Here is the search for a Fermi velocity of 2.26 ×10⁵ m/s, within 0.10 ×10⁵ m/s, among 10 crystals of space group R3m. The Fermi velocity was calculated for one candidate at a time, with LDA in GPAW 26.7.0. These calculations start from structures relaxed earlier with rev-vdW-DF2.

The table below lists each candidate together with its mean atomic mass, known beforehand.

```
candidate  mean atomic mass (u)
NbS2                         52
TaC                          96
AgInTe2                     119
CrCuIN                       64
CdTe2C                       95
PdPtTeS                     115
ReTe2                       147
VGe2Bi                      101
CdSnTeSe                    109
GaAgTe2                     108
```

Within crystals of space group R3m, earlier results point to a higher Fermi velocity for those with a higher mean atomic mass in most cases, so I used that as a guide.

AgInTe2 was calculated first and gave a Fermi velocity of 5.92 ×10⁵ m/s. That is too high, so the next candidate had a lower mean atomic mass: CrCuIN, at 64 u. It gave 2.41 ×10⁵ m/s. A straight line through the last two results puts the target at a mean atomic mass of about 62 u. Of those left, NbS2 comes nearest with 52 u, and it gave 2.33 ×10⁵ m/s. So this is the crystal in question, and the search ended after three runs.